We search 15 crystals of three elements for one with an effective hole mass of 0.663 mₑ. A deviation of up to 0.040 mₑ is accepted. Each candidate is calculated in turn with PBE+D3(BJ) in ABINIT 10.8.3. The following table lists the minimum direct gap of the candidates. Each value is taken from earlier calculations.

| candidate | structure | minimum direct gap (eV) |
|---|---|---|
| AlInS3 | Cm | 1.9 |
| SnSeS | P-3m1 | 1.1 |
| ZnPbI4 | P3m1 | 2.0 |
| B2PN | P-6m2 | 0.5 |
| SiSnS4 | P2/m | 1.1 |
| LiHO | P4/nmm | 4.4 |
| CdPbI4 | P3m1 | 2.2 |
| In3Se2S | Cm | 0.4 |
| Al3SbAs2 | P3m1 | 0.8 |
| In2SeS | P-3m1 | 0.6 |
| In8Se5S3 | P3m1 | 0.4 |
| SiPbN2 | P3m1 | 1.2 |
| Ge2CO2 | I-4m2 | 1.5 |
| InAgI4 | P2/m | 0.8 |
| Al2PN | P-6m2 | 0.6 |

Earlier results for crystals of three elements show a pattern. Those with a larger minimum direct gap mostly have a larger effective hole mass. This guides our choice among them. The first crystal tried is CdPbI4. The result is 1.005 mₑ. Since the result is too high, the next candidate has a smaller minimum direct gap. It is Ge2CO2, whose minimum direct gap is 1.5 eV. The calculation gives 0.664 mₑ. The result lies within the tolerance. So this is the crystal sought.